The task: find the biaxial strain in the (001) plane at which Mg3Cu3As4 (P-43m) has a volume per atom of 20.76 Å³, give or take 0.03 Å³. Each trial is a PBE calculation run in GPAW. Only the settings 0, +1, +2 and +3 % are open to us, so we work with these.

Our first try is at 0 %, and it comes out at 20.45 Å³. The current value is too low, and stretching a crystal usually gives it more volume. Both together point to +1 % as the next setting. Running it gives 20.61 Å³.

A straight line through the last two runs reaches the target at about +1.9 %. The nearest available setting is +2 %, and it gives 20.78 Å³. That is within the tolerance of the target, so no further runs are needed.